For LiBiTeO6 (Imma), we search for the biaxial strain in the (001) plane that gives a band gap of 0.249 eV within 0.006 eV. The runs use PBEsol in the unnamed plane-wave code. Calculations are available only at 0, +0.5, +1 and +1.5 %.

The first run, at +1.5 %, gives 0.211 eV.

The search began at an end of the available settings. That result falls short of the target. The next candidate is +1 %, on the only side left. It yields 0.248 eV. The target is reached within the tolerance. In total, two runs were made.